Among 12 crystals of space group P6_3/mmc, we look for one whose c-axis phonon-limited resistivity at 300 K equals 17 μΩ cm to within 2 μΩ cm. The c-axis phonon-limited resistivity at 300 K is calculated with r2SCAN in the unnamed code, one candidate after another. Each candidate's Drude plasma energy is already available from earlier calculations, and the table below sets these values out.

```
candidate  Drude plasma energy (eV)
Zr2S                          2.735
Ti2Al                         3.224
ReB2                          6.189
Cd                            8.092
OsB2                          3.754
RuB2                          3.669
Pd                            5.829
Ti2In                         3.260
SrPtAs                        4.786
Cu                            8.911
Hf2S                          2.975
Rh                            8.262
```

Earlier results for crystals of space group P6_3/mmc show that those with a higher Drude plasma energy mostly have a lower c-axis phonon-limited resistivity at 300 K, and this guides our choice among the candidates.

The search opens with Zr2S, whose calculated c-axis phonon-limited resistivity at 300 K is 40 μΩ cm. Since the result is too high, Hf2S comes next. Its Drude plasma energy of 2.975 eV is higher. The calculation gives 44 μΩ cm. Contrary to the rule of thumb, Hf2S took us further from the target, which shows that the Drude plasma energy does not decide everything. The search goes on. As the last result is too high, we pick Ti2In, whose Drude plasma energy of 3.260 eV is higher, and find 43 μΩ cm. This is too high, so a crystal with a higher Drude plasma energy is chosen next: RuB2, with a Drude plasma energy of 3.669 eV. It gives 16 μΩ cm. Since this is within the tolerance of the target, this crystal is the one we were looking for.